At which biaxial strain in the (0001) plane does the volume per atom of ScZnAlO4 (R3m) reach 10.55 Å³, within 0.02 Å³? Calculations with rigid-ion Morse in LAMMPS answer this. No settings other than -3, -2, -1 and 0 % are available for runs.

Starting at 0 % gives 10.65 Å³.

The value so far is too high. Since stretching a crystal usually gives it more volume, the next run uses -2 %, which gives 10.44 Å³.

By a straight line through the last two runs, the target lies near -1.0 %. At -1 %, the nearest available setting, the result is 10.55 Å³.

The result is within the tolerance, and the search stops.